Pressure needed for a given mean nearest-neighbour distance in LiZnAuSn (F-43m)

Which pressure gives LiZnAuSn (F-43m) a mean nearest-neighbour distance of 2.770 Å, within 0.003 Å? Runs with PBEsol in GPAW 26.7.0 settle it. Runs are possible only at the following settings: 0, 1.5, 3, 4.5 and 6 GPa.

At 0 GPa the result is 2.816 Å.

1.5 GPa comes next, because pressure usually brings the atoms closer together and the value so far is too high. It gives 2.799 Å.

The last two results, joined by a straight line, hit the target at about 4.1 GPa. A run at 4.5 GPa, the nearest setting, gives 2.769 Å.

This meets the target of 2.770 Å within the tolerance, and the search ends after three runs.